The question addressed here is at which biaxial strain in the (001) plane the volume per atom of Ni3PtSi4 (Pm) equals 12.590 Å³ to within 0.010 Å³. Calculations with PBEsol in VASP are used to answer it. The available runs are restricted to the settings -0.5, 0, +0.5 and +1 %.

The search starts at 0 %, where the result is 12.615 Å³. As the current value is too high and stretching a crystal usually gives it more volume, the search moves to −0.5 %. The result there is 12.555 Å³. The results for −0.5 % and 0 % enclose the target of 12.590 Å³, but both miss it by more than the tolerance, and no other setting lies between them. The best available result is 12.615 Å³, for 0 %. A linear estimate puts the target at about −0.21 %.